**Change in volume per atom among cadmium-doped crystals**

Here the candidates are 9 cadmium-doped crystals, and the target is a change in volume per atom of -0.7 % within 0.1 %. We compute it with LDA in VASP 6.6.1 for one crystal at a time.

Before starting, it helps to collect what earlier calculations tell us about the distance to the site's neighbours of each candidate:

| candidate | crystal structure | defect | mean distance to neighbours (Å) |
|---|---|---|---|
| AlCuO2 | R-3m | Cd-doped, cell of 28 atoms | 2.118 |
| LiAlO2 | R-3m | Cd-doped, cell of 64 atoms | 2.270 |
| GaInAg2Te4 | I-4 | Cd-doped, cell of 32 atoms | 2.755 |
| AlN | wurtzite | Cd-doped, cell of 36 atoms | 2.146 |
| Ag3Bi | Cu3Au type | Cd-doped, cell of 32 atoms | 2.906 |
| Nb3Ga3N8 | P-6 | Cd-doped, cell of 28 atoms | 2.148 |
| Ti3Hg | Cu3Au type | Cd-doped, cell of 32 atoms | 2.851 |
| In2S3 | R-3c | Cd-doped, cell of 30 atoms | 2.635 |
| GaIn2N3 | P3m1 | Cd-doped, cell of 36 atoms | 2.251 |

Among cadmium-doped crystals, a larger distance to the site's neighbours has so far mostly gone with a smaller change in volume per atom. This guides the choice of the next candidate.

The first candidate is Cd-doped GaInAg2Te4, and its change in volume per atom comes out as 0.7 %. That is too high, so the next candidate has a larger distance to the site's neighbours: Cd-doped Ag3Bi, with 2.906 Å. It gives -1.5 %. Fitting a straight line to the last two results points to a distance to the site's neighbours of about 2.851 Å. The nearest candidate left is Cd-doped Ti3Hg with 2.851 Å, and we find 0.0 %. At this point the search has to stop. We were aiming for -0.7 %, and the rule we followed, together with what the calculations gave, narrows the distance to the site's neighbours to between 2.851 Å and 2.906 Å. No untried candidate sits in that interval. Of all three runs, the one for Cd-doped Ti3Hg came nearest, at 0.0 %.